The aim is to find the strain along [010] under uniaxial stress at which the transverse strain of Na5In3O4 (Pmm2) reaches -0.32 %, to within 0.03 %. The transverse strain is calculated with MACE-MPA-0 in MACE. Calculations are available only at the following settings: -1, -0.5, +0.5 and +1 %.

The first setting tried is -1 %, and the value there is 0.33 %. Because a crystal that is stretched in one direction usually shrinks across it, a value that is too high points the search towards +0.5 %, where the result is -0.17 %.

A linear estimate from the last two runs puts the target at about +0.95 %. The closest setting available is +1 %, and it gives -0.32 %. As this falls within the tolerance, the search is complete.